This search goes through 14 crystals that contain titanium to find one with a density of 8.184 g/cm³ within 0.300 g/cm³. The calculations use PBEsol in VASP, one crystal at a time. For all candidates, the mean atomic mass is known in advance. The values are as follows.

| candidate | structure | mean atomic mass (u) |
|---|---|---|
| TiWC | R3m | 81.24 |
| Ti3CN | R-3 | 33.92 |
| TiTaN2 | Amm2 | 64.21 |
| TiSnP2N6 | Imm2 | 31.26 |
| KCeTiO4 | P4/nmm | 41.58 |
| ZrTiSi2 | P2/m | 48.82 |
| HfTi3NbN5 | R3m | 48.50 |
| Y2Ti2S2O5 | I4/mmm | 37.97 |
| HfTi2MoO8 | Cmm2 | 41.51 |
| Li2TiGeO5 | P4/nmm | 23.82 |
| ZrTiSi2 | Pmm2 | 48.82 |
| LaScTiBiO6 | R3 | 53.67 |
| Ti2Fe4SnC | R-3m | 56.23 |
| Ti3WO8 | C222 | 37.95 |

Earlier results for crystals that contain titanium show that those with a higher mean atomic mass mostly have a higher density. This guides the choice of the next candidate.

1. A first calculation, for KCeTiO4, yields 5.043 g/cm³.
2. This is too low, so a crystal with a higher mean atomic mass is next: TiTaN2, whose mean atomic mass is 64.21 u. It gives 10.529 g/cm³.
3. A straight line through the last two results places the target at a mean atomic mass of about 54.54 u. The closest remaining candidate is LaScTiBiO6 (53.67 u), which gives 7.126 g/cm³.
4. From a linear estimate through the last two results, the target lies near a mean atomic mass of 56.95 u. The closest remaining candidate is Ti2Fe4SnC, at 56.23 u, which gives 8.106 g/cm³.

It matches the target of 8.184 g/cm³ within the tolerance, and the search stops after four runs.